Among 10 sulfur-doped crystals, one with a gap between filled and empty levels of 2.0 eV, within 0.1 eV, is sought. Calculations use HSE06 in the unnamed code, one candidate per run.

For each candidate, the change in volume per atom is available from earlier calculations. The values are as follows.

```json
[
  {"candidate": "SrSiO3", "crystal structure": "cubic perovskite", "defect": "S-doped, cell of 40 atoms", "change in volume (%)": 9.101},
  {"candidate": "KNbO3", "crystal structure": "P4mm", "defect": "S-doped, cell of 40 atoms", "change in volume (%)": 4.159},
  {"candidate": "SiB3", "crystal structure": "Imma", "defect": "S-doped, cell of 32 atoms", "change in volume (%)": 0.838},
  {"candidate": "SrBi2O6", "crystal structure": "P-31m", "defect": "S-doped, cell of 27 atoms", "change in volume (%)": 3.413},
  {"candidate": "Bi2SeO2", "crystal structure": "I4/mmm", "defect": "S-doped, cell of 25 atoms", "change in volume (%)": -0.952},
  {"candidate": "Ca2Ga2O5", "crystal structure": "Ima2", "defect": "S-doped, cell of 36 atoms", "change in volume (%)": 4.784},
  {"candidate": "AuSbTe", "crystal structure": "C2/c", "defect": "S-doped, cell of 36 atoms", "change in volume (%)": -0.889},
  {"candidate": "NbGaO4", "crystal structure": "C2/m", "defect": "S-doped, cell of 36 atoms", "change in volume (%)": 3.329},
  {"candidate": "BiSeO", "crystal structure": "I4/mmm", "defect": "S-doped, cell of 30 atoms", "change in volume (%)": -0.819},
  {"candidate": "Ta2VO6", "crystal structure": "P4_2/mnm", "defect": "S-doped, cell of 36 atoms", "change in volume (%)": 2.845}
]
```

Earlier results for sulfur-doped crystals show that those with a larger change in volume per atom mostly have a larger gap between filled and empty levels. This guides the choice of the next candidate. Candidate one, S-doped SrSiO3, yields 4.0 eV. S-doped KNbO3 follows, chosen for its smaller change in volume per atom of 4.159 %. Result: 2.1 eV. The target is met within the tolerance, and this crystal ends the search.